Matching a wanted density within a set of crystals of space group I4_1/amd

We looked for a crystal with a density of 4.9 g/cm³, within 0.2 g/cm³, among 9 crystals of space group I4_1/amd. Each candidate was calculated in turn with SevenNet-l3i5 in SevenNet.

The values of the mean atomic mass, known in advance for each candidate, are collected below.

```
candidate  mean atomic mass (u)
NbBO4                     27.95
VO2                       27.65
TaO2                      70.98
NbO2                      41.63
W2N                      127.23
LiInS2                    46.47
LuPO4                     44.99
TaBO4                     42.63
V2N                       38.63
```

Earlier results for crystals of space group I4_1/amd had shown that those with a higher mean atomic mass mostly had a higher density, and this guided the choice.

1. A first calculation, for TaBO4, gave a density of 7.8 g/cm³.
2. This was too high, so a crystal with a lower mean atomic mass was taken next: VO2, whose mean atomic mass was 27.65 u. It gave 4.0 g/cm³.
3. A straight line through the two most recent results met the target at a mean atomic mass of about 31.20 u. Since NbBO4 came nearest with 27.95 u, it was taken next and gave 5.0 g/cm³.

This crystal matched the target, and the search was complete after three runs.